I search for the pressure that brings the mean nearest-neighbour distance of ZnHg6S7 (I-4m2) to 2.4975 Å ± 0.0010 Å, calculating with Stillinger-Weber in LAMMPS 22 Jul 2025. The settings I can compute are limited to 0, 0.5, 1 and 2 GPa.

Starting at 2 GPa, I get 2.4758 Å. Result so far: too low. It is known that pressure usually brings the atoms closer together, which points to 1 GPa. That run gives 2.4864 Å.

Drawing a straight line through the last two results puts the target near -0.05 GPa. At 0 GPa, the nearest setting, I obtain 2.4979 Å. The value is close enough to 2.4975 Å, so I end the search after three runs.